This part searches for a value of the biaxial strain in the (001) plane that brings the mean nearest-neighbour distance of PtRu5 (Pmmn) to 2.618 Å. Results within 0.002 Å count as a match. The method is PBEsol, and the program is VASP 6.6.1. We were limited to runs at -0.75, 0, +0.75 and +1.5 %.

At +1.5 %, the first run gives 2.636 Å. So far the result is too high. Since stretching a crystal usually moves its atoms apart, the next setting should be +0.75 %. The run with +0.75 % gives 2.628 Å. Following a straight line through the last two points, the target lies near −0.19 %. The next run is therefore at 0 %. It gives 2.617 Å. The search ends here. The setting 0 % gives 2.617 Å, which meets the target.